## The biaxial strain in the (0001) plane at which Al4As3P (R3m) reaches a set maximum zone-centre phonon frequency without LO shift

At which biaxial strain in the (0001) plane does the maximum zone-centre phonon frequency without LO shift of Al4As3P (R3m) come to 426.36 cm⁻¹, within 1.00 cm⁻¹? The search answers this with PBEsol calculations in VASP. Calculations are available only at -3, -1.5, 0, +1.5 and +3 %.

At 0 %, the first run gives 431.37 cm⁻¹. The value so far is above the target. The direction of change is not yet known. A second run at +1.5 % gives 426.30 cm⁻¹. The tolerance is met. The search took two runs in total. By interpolation, the setting for exactly 426.36 cm⁻¹ is about +1.48 %.